We want the share of S replaced by Se that brings the mean nearest-neighbour distance of WS2 (single layer) to 2.4212 Å, to within 0.0050 Å. Calculations with CHGNet 0.3.0 in the chgnet package are used to find it. Calculations are available only at the following settings: 0, 12.5, 62.5, 87.5 and 100 %.

We start at 0 % and obtain 2.4064 Å. The first run used the setting at one end of the available range, and its result was too low. That leaves only the settings on one side, so the workflow moves on to 12.5 %, which gives 2.4179 Å. That is close enough to 2.4212 Å to fall within the tolerance, and the search stops after two runs.